The aim is to find the pressure at which the maximum zone-centre phonon frequency without LO shift of AlGaInP3 (Cm) comes to 412.59 cm⁻¹, within 1.00 cm⁻¹. Calculations with PBE in VASP 6.6.1 are used for this. The runs are restricted to the settings 0, 1, 2 and 4 GPa. Intermediate values cannot be computed.

At 4 GPa, the first calculation yields 442.05 cm⁻¹.

Since the first run was made at an extreme setting and returned a value that was too high, the search can continue in one direction only. The next run used 2 GPa and gave 427.66 cm⁻¹.

From a straight line through the last two points, about -0.1 GPa is expected to meet the target. The nearest setting is 0 GPa, and it gives 412.31 cm⁻¹.

Since this is within the tolerance, the search is closed, having taken three runs in total.